The biaxial strain in the (001) plane required for the in-plane stress of ZnIn2Se4 (Aem2) to reach −0.718 GPa, within a tolerance of 0.100 GPa, is located by a series of PBEsol runs in VASP. The accessible settings were limited to -2.4, -1.2, +1.2 and +2.4 %, and no intermediate values were considered.

The search is started at +1.2 %, where 0.570 GPa is obtained. −2.4 % was tried next, because the value so far was too high and more stretching needs more tensile stress. It gave −1.404 GPa. A straight line through the last two runs reaches the target at about −1.1 %. The nearest available setting, −1.2 %, gives −0.654 GPa. This result is within the tolerance, so the search was concluded.